For Ni (fcc), the share of Ni replaced by Cu giving a Poisson's ratio of 0.3256, within 0.0030, was sought. The runs used MEAM in LAMMPS. Runs were available for 0, 25, 50, 75 and 100 %, and only for these.

The first run, at 25 %, gave 0.2991. Too low so far. The direction could not be told from one run, so a run at 50 % was added, which gave 0.3114. A straight line through the last two runs reached the target at about 79 %. The nearest available setting was 75 %, which gave 0.3248. The result lay within the tolerance of the target, so no further runs were made.

The runs described above are listed below in the order in which they were carried out.

```
share replaced (%),Poisson's ratio
25,0.2991
50,0.3114
75,0.3248
```